The aim is to find the strain along [100] under uniaxial stress at which HfPtS4 (P2/m) has a transverse strain of −0.257 %, within 0.030 %. The transverse strain is calculated with MACE-MPA-0+D3(BJ) in MACE 0.3.16. Only the settings -2, -1, +1 and +2 % are accessible to the calculations.

Run 1 is made at +1 %. Result: −0.131 %. So far the result is too high. It is known that a crystal that is stretched in one direction usually shrinks across it. The next setting is therefore +2 %, and it yields −0.236 %. This is within the tolerance of the target, and the search stops after two runs.